# Tuning the electron affinity of AlAuO2 (P6_3/mmc) through the thickness of a film with (10-10) faces

At what thickness of a film with (10-10) faces does the electron affinity of AlAuO2 (P6_3/mmc) come to 4.678 eV, within a tolerance of 0.010 eV? This is settled by calculations at the PBE level in SIESTA 5.4.2. Calculations are, however, available only at 5.1, 7.6, 10.2 and 12.7 Å, so the answer must be drawn from these settings alone.

We begin at 7.6 Å, which gives 4.606 eV.

The value falls short of the target. Since one run alone does not reveal the direction of change, a further calculation is performed at 12.7 Å, yielding 4.673 eV.

This falls within the tolerance, and the search concludes after two runs.